Which of 9 crystals that contain copper has a formation energy of 0.12 eV/atom, within 0.03 eV/atom? The formation energy is calculated for one candidate at a time, with SCAN+rVV10 in VASP.

Each candidate's mean atomic mass is known in advance. It is given below.

```
candidate,structure,mean atomic mass (u)
CuAg,R-3m,85.7
CuAg2PS4,I-4,54.8
Na2CuPS4,I-4,33.6
Cu2Si,P-62m,51.7
CuAu2PS4,I-4,77.1
MnCu3,Cu3Au type,61.4
Cu5Ag,P4/mmm,70.9
Al3CuAs2S2,P-4m2,44.8
CuO,P4_2/mmc,39.8
```

Earlier results for crystals that contain copper help here. In these, the formation energy is mostly higher when the mean atomic mass is higher.

We begin with Cu2Si and get 0.00 eV/atom.

That is too low. So a crystal with a higher mean atomic mass is next: CuAg2PS4, with 54.8 u. It gives -0.32 eV/atom.

The rule of thumb did not hold for CuAg2PS4. Its result moved away from the target. The mean atomic mass is not all that counts. The search goes on. Because the value is below the target, we look for a higher mean atomic mass and take CuAu2PS4 (77.1 u). Its result is -0.14 eV/atom.

This is too low, so we need a higher mean atomic mass. CuAg has 85.7 u. Its result is 0.13 eV/atom.

This crystal matches the target. The search ends.